### Finding a crystal with a chosen density among crystals that contain copper

The aim is to find, among 12 crystals that contain copper, one with a density of 6.01 g/cm³ within 0.30 g/cm³. Candidates are calculated one at a time with PBEsol in Quantum ESPRESSO.

The table below gives the known mean atomic mass of every candidate.

\begin{tabular}{lr}
\hline
candidate & mean atomic mass (u) \\
\hline
Cu2AgPt (R-3m) & 107.51 \\
CsRb3CuIrC4 (P3m1) & 69.31 \\
CuSiSb2 (P4/mmm) & 83.79 \\
AlIn2Cu3O6 (C2/m) & 45.27 \\
TaGaCu2 (Heusler) & 94.44 \\
V2CuO6 (P-1) & 29.05 \\
MgCu2SiO4 (P-3m1) & 30.43 \\
ZnCu (P4mm) & 64.46 \\
CuAgSb2O4 (Pmn2\_1) & 59.87 \\
AlCuCl4 (P-42c) & 38.72 \\
Cu2Se (antifluorite) & 68.69 \\
CuSe (P6\_3/mmc) & 71.26 \\
\hline
\end{tabular}

Earlier results for crystals that contain copper show that those with a higher mean atomic mass mostly have a higher density. This guides the choice of candidates.

The search begins with TaGaCu2. Its density is calculated as 11.53 g/cm³.

The value lies above the target. The next candidate has a lower mean atomic mass: AlIn2Cu3O6, at 45.27 u, which gives 6.12 g/cm³.

This crystal fulfils the requirement. No further candidates are examined.